Among 14 crystals of four elements, a crystal with a minimum direct gap of 2.25 eV (tolerance 0.07 eV) is sought. Candidates are calculated one after the other with rev-vdW-DF2 using CP2K.

Values of the mean nearest-neighbour distance are available for all candidates from earlier calculations. They are set out in the following table.

```
candidate      structure  mean nearest-neighbour distance (Å)
WMoSe2S2              Pm                                2.460
K2CuSbCl6          Fm-3m                                2.720
BaYSe2F           P4/mmm                                2.703
HfTiPb2O6           I4mm                                2.093
Ag2PbSbI            P3m1                                2.922
ZrPt2SnS8             P2                                2.436
Sc3Al2InN6          P31m                                1.988
AlGaCdS4             I-4                                2.319
LiGaSeS       I2_12_12_1                                2.381
Sc2Sb2Te3Se3          Cm                                2.807
GeBi3SbS7           P3m1                                2.764
Al3InAsP3           Pmm2                                2.425
W4TeSe3S4             Pm                                2.475
LuYAl2O6           Fm-3m                                1.993
```

The choice is guided by earlier results for crystals of four elements, in which the minimum direct gap is mostly smaller where the mean nearest-neighbour distance is larger.

The search is begun with Ag2PbSbI, for which 0.75 eV is obtained. Since the result is too low, a smaller mean nearest-neighbour distance is required. The candidate AlGaCdS4 (2.319 Å) gives 2.27 eV. This is the crystal that was sought, and the search ends after two runs.